# Finding the strain along [001] under uniaxial stress that gives Ba2TiSnO6 (Amm2) the wanted volume per atom

In this exercise, the strain along [001] under uniaxial stress is varied until the volume per atom of Ba2TiSnO6 (Amm2) lies within 0.009 Å³ of 13.496 Å³. The volume per atom is calculated with PET-OMAD-S in UPET. For this exercise, the available settings are limited to 0, +0.5, +1 and +1.5 %.

The search begins at +0.5 %, which gives 13.524 Å³.
So far the result is too high, and it is known that stretching a crystal usually gives it more volume. The search therefore continues with 0 % and obtains 13.481 Å³.
No setting meets the tolerance. The target of 13.496 Å³ lies between the results for 0 % and +0.5 %, two neighbouring settings, but neither is close enough. The closer one is 0 %, with 13.481 Å³. A straight line between the two results reaches 13.496 Å³ at about +0.17 %.